**A crystal with a chosen formation energy among crystals that contain silicon**

The task is to find, among 14 crystals that contain silicon, a crystal whose formation energy is −2.3983 eV/atom within 0.1000 eV/atom. Calculations with PBE in VASP treat one candidate after another. Previous calculations supply the following values of mean nearest-neighbour distance:

```
candidate   structure  mean nearest-neighbour distance (Å)
TiTaSi2          Pmm2                                2.605
Ta2MoSi6         Immm                                2.653
NiRuSi2        Pmn2_1                                2.353
Si3GeO8            C2                                1.639
HfTaSiGe         Pmmm                                2.666
Ti2NiRuSi2     P2_1/m                                2.441
ZrSi2SnO8        Immm                                1.859
LaFe3Si2       P6/mmm                                2.501
MgCu2Si      P6_3/mmc                                2.413
ZrSi3O8            Cm                                1.744
ZnCuSi          P-62m                                2.473
CoNi4Si10      I4/mmm                                2.334
NbAlSi2O8       I-4m2                                1.694
TiPdRu2Si2      P-6m2                                2.518
```

Earlier results for crystals that contain silicon show that those with a larger mean nearest-neighbour distance mostly have a higher formation energy. This guides the choice among the candidates.

Starting with MgCu2Si, we obtain a formation energy of −0.0273 eV/atom.

To lower the result, we choose Si3GeO8, whose mean nearest-neighbour distance of 1.639 Å is smaller. The calculation gives −2.5038 eV/atom.

The last two results, joined by a straight line, reach the target at a mean nearest-neighbour distance of about 1.672 Å. Next comes NbAlSi2O8, the closest left at 1.694 Å, which gives −2.6647 eV/atom.

For NbAlSi2O8 the value went the wrong way, although the rule of thumb suggested otherwise. The mean nearest-neighbour distance alone does not decide the outcome. To raise the result, we choose ZrSi3O8, whose mean nearest-neighbour distance of 1.744 Å is larger. The calculation gives −2.6138 eV/atom.

The last value is too low. A larger mean nearest-neighbour distance points to ZrSi2SnO8, at 1.859 Å, which gives −2.4051 eV/atom.

This crystal is therefore the one sought, and the search ends after five runs.